### Finding the biaxial strain in the (0001) plane that gives BP (wurtzite) the wanted c-axis lattice thermal conductivity at 300 K

For BP (wurtzite), we search for the biaxial strain in the (0001) plane that gives a c-axis lattice thermal conductivity at 300 K of 370 W/(m K), with a tolerance of 5 W/(m K). The calculations use PBEsol in Quantum ESPRESSO. The available settings are -1, 0, +1 and +2 %. Nothing in between can be computed.

Starting at +2 %, we obtain 301 W/(m K). The first run, at the outermost setting, gave a value that is too low. With that, the search can only move in one direction. Next comes +1 %, with a result of 336 W/(m K). The linear estimate from the last two runs is about 0.0 %. At 0 %, the nearest available setting, we get 368 W/(m K). This value is close enough to the target, and we stop after three runs.